**Pressure required for a target volume per atom in BaTe (rock salt)**

We want to find the pressure that brings the volume per atom of BaTe (rock salt) to 37.1 Å³, within 0.5 Å³. The volume per atom is calculated with PBEsol, using the unnamed code. Only the settings -2, -1, 0, 0.3, 0.7, 1.5, 3, 5, 7.5 and 10 GPa can be used for the calculations.

Starting at 0 GPa, the calculation gives 41.8 Å³. So far the result is too high. It is known that pressure lowers the volume per atom, and this points to 1.5 GPa as the next setting. That run gives 40.1 Å³. The straight line through the last two points crosses the target at about 4.15 GPa. Running at 5 GPa, the closest available setting, gives 37.1 Å³. The run at 5 GPa, with 37.1 Å³, meets the target of 37.1 Å³. This took three runs in total.